Matching the volume per atom of BN (zinc blende) to a goal through the share of N replaced by As

At what share of N replaced by As does the volume per atom of BN (zinc blende) come to 10.94 Å³, within 0.40 Å³? Calculations with PBEsol+D3(BJ) in GPAW 26.7.0 answer this. The available settings are limited to 0, 25, 50, 75 and 100 %.

The first run, at 25 %, gives 7.56 Å³.

The result falls short of the target, but one point alone gives no direction. A second run at 75 % yields 11.17 Å³.

That is within the tolerance, so the search ends here.

If we interpolate between the runs, the value would be exactly 10.94 Å³ at roughly 71.8 %.